## Effective electron mass across crystals of four elements: looking for a match to the target

This entry follows a search among 11 crystals of four elements for an effective electron mass of 0.724 mₑ, to within 0.050 mₑ. Each candidate was calculated in turn with mBJ in VASP. The crystal structures were relaxed beforehand with r2SCAN, a different method from the one used for the values here. For reference, here is the band gap of every candidate, taken from previous calculations.

```
candidate,structure,band gap (eV)
MgZn3Cd4O8,P1,1.9
Zn4Te2SeS,Pmm2,2.2
Mg2AlAgSe4,I-42m,2.9
ZrHfSn2S8,C2/m,1.2
Mg2TiSiO6,Cm,4.4
Al2TeSeS,Cc,3.2
NaZr2BiO6,P4mm,4.1
LaYAu2O4,P-6m2,3.3
ZrSnPb2Se6,Cm,1.2
YTaPb2O6,Pmm2,3.2
LaLuMgO4,I4mm,4.3
```

Earlier results for crystals of four elements show that those with a larger band gap mostly have a larger effective electron mass. This guides the choice of the next candidate.

1. The search begins with Mg2TiSiO6, which gives 2.030 mₑ.
2. The result lies above the target. We therefore moved to a smaller band gap and tried Zn4Te2SeS (2.2 eV), which gives 0.219 mₑ.
3. A straight-line estimate through the last two results lands at a band gap of about 2.8 eV. Since Mg2AlAgSe4, at 2.9 eV, is closest among the rest, it was run next and gave 0.241 mₑ.
4. That is too low, so a crystal with a larger band gap comes next: NaZr2BiO6, with a band gap of 4.1 eV. It gives 1.116 mₑ.
5. The last two results, joined by a straight line, suggest a band gap of about 3.6 eV. The nearest candidate still available is LaYAu2O4 at 3.3 eV. It gives 0.693 mₑ.

The search is finished: this is the crystal that was sought, found after five runs.